## Setting thickness of a film with (100) faces to reach a chosen band gap in MgZn3O4 (Imm2)

At which thickness of a film with (100) faces does the band gap of MgZn3O4 (Imm2) reach 1.52 eV, within 0.01 eV? This is determined here through PBEsol calculations in SIESTA. Calculations are available only at the following settings: 3.5, 5.2, 6.9 and 8.6 Å.

A first calculation is made at 8.6 Å, with the result 1.45 eV. An extreme setting was used for the first run, and the resulting value fell short of the target. The remaining settings all lie on one side of it. Of these, 5.2 Å came next and gave 1.55 eV.

The target lies between the results at 5.2 Å and 8.6 Å, so 6.9 Å is tried next. It gives 1.52 eV. With this result inside the tolerance, the search stops.